Matching a target effective hole mass within crystals of space group P3m1

To find an effective hole mass of 0.36 mₑ within 0.04 mₑ among 11 crystals of space group P3m1, candidates are calculated one at a time with PBE in VASP 6.6.1. Earlier calculations give the following values of minimum direct gap for the candidates.

```
candidate,minimum direct gap (eV)
Zn6TeSe5,0.380
Zn5CdSeS5,1.201
Mg6TeSe5,1.566
Mg4GeSnO8,2.558
Zn3Cd5SeS7,0.670
TiCdSbN,0.800
SiC3O8,2.108
RbLiS2,1.207
Al7GaN8,3.364
B3P2N,0.558
YScN2,2.019
```

Previous results for crystals of space group P3m1 link a larger minimum direct gap mostly to a larger effective hole mass, and the choice is based on this.

TiCdSbN comes first and gives 0.96 mₑ. The value exceeds the target, so Zn6TeSe5, with a smaller minimum direct gap of 0.380 eV, comes next and gives 0.27 mₑ. From the last two results, a straight line suggests a minimum direct gap of about 0.435 eV. B3P2N, with 0.558 eV, is nearest among the rest and gives 0.36 mₑ. It is thus the crystal sought, identified after three runs.